To find a crystal with an ionisation energy of 7.541 eV, within 0.100 eV, among 10 films that contain hafnium, the candidates are calculated successively with LDA in Quantum ESPRESSO. Previous calculations supply the following values of the band gap for the candidates.

```
candidate          crystal structure                    film  band gap (eV)
HfSiO4(110)                 I4_1/amd                   6.9 Å          4.296
ZrHfO4(100)                     Pmmn                   3.5 Å          3.601
HfO2(100)                   P4_2/nmc                  19.5 Å          3.723
Zr2HfS6(11-20)                 P-3m1                   9.3 Å          0.416
ZrHfNi2Sn2(11-20)                R3m                   4.2 Å          0.297
Hf3Ti2O10(100)                     –  9 Å, Ti at the surface          1.547
HfTiO4(010)                       Pc                   4.9 Å          3.467
Hf3Sn2O10(100)                     –  9 Å, Sn at the surface          0.476
CaHfO2F2(11-20)                  R3m                   5.5 Å          4.407
HfSnO4(100)                     Cmmm                   6.7 Å          1.776
```

Among films that contain hafnium, a larger band gap has in earlier results mostly gone together with a higher ionisation energy. The search draws on this tendency.

Zr2HfS6(11-20) is calculated first and gives 5.429 eV. To raise the result, the search moves to a larger band gap, selecting HfTiO4(010) (3.467 eV). The value obtained is 8.090 eV. This result is too high, so a crystal with a smaller band gap is taken next: HfSnO4(100), with a band gap of 1.776 eV. It gives 7.969 eV. Being too high, this value points to a crystal with a smaller band gap. Hf3Ti2O10(100), with 1.547 eV, is calculated next and gives 6.127 eV. On the basis of the results obtained so far and the criterion that guided the search, the desired crystal would be expected to have a band gap between 1.547 eV and 1.776 eV. None of the remaining candidates falls within this interval, and the search therefore ends without a match. The closest result was that of HfSnO4(100), at 7.969 eV.